**MgZnO2 (C2/m): locating the strain along [010] under uniaxial stress that yields a chosen density**

For MgZnO2 (C2/m), the strain along [010] under uniaxial stress is sought at which the density equals 5.255 g/cm³ to within 0.004 g/cm³. The density is calculated with r2SCAN using the unnamed plane-wave code. Calculations could be carried out only at the following settings: 0, +1, +2 and +3 %.

The first run, at 0 %, gave 5.310 g/cm³. Since the value so far is too high and stretching a crystal usually lowers its density, the search continued with +1 %. This run gave 5.283 g/cm³. According to a linear estimate based on the last two runs, the target lies at about +2.0 %. The nearest possible setting is +2 %, and it gave 5.256 g/cm³. The result agrees with the target of 5.255 g/cm³ within the tolerance, so no further runs are needed. The search took three runs.